Crystals that contain aluminium screened for a target effective hole mass

The task is to find, among 10 crystals that contain aluminium, a crystal with an effective hole mass of 2.79 mₑ, within 0.10 mₑ. Candidates are calculated one after another with r2SCAN+rVV10 in the unnamed code. The geometries entering these calculations come from an earlier relaxation with PBEsol.

For each candidate, the band gap has already been calculated. These values are collected in the following table.

| candidate | structure | band gap (eV) |
|---|---|---|
| TaVAl2O8 | Cm | 2.54 |
| La2ScAlO6 | P4/mmm | 3.39 |
| AlIn4As2P3 | R3m | 0.87 |
| TaNbAl2O8 | Cm | 4.14 |
| BaHfAl2O6 | P4/mmm | 2.54 |
| Al2GaIn2P5 | R3m | 1.51 |
| Al2GaInBP5 | R3m | 0.36 |
| Sc4Al2GaInN8 | P2/m | 1.26 |
| Al2GaB2P5 | R3m | 0.94 |
| AlIn6As7 | I-4m2 | 0.39 |

Among crystals that contain aluminium, a larger band gap has mostly been found together with a larger effective hole mass in earlier results. The search makes use of this.

For AlIn6As7, taken first, the result is 0.07 mₑ.

Since the value lies below the target, La2ScAlO6 follows, with its larger band gap of 3.39 eV. It yields 0.77 mₑ.

The value is below the target, which points to a larger band gap. Accordingly, TaNbAl2O8 (band gap 4.14 eV) is calculated and gives 2.83 mₑ.

This crystal is therefore the one that was sought, and the search ends here.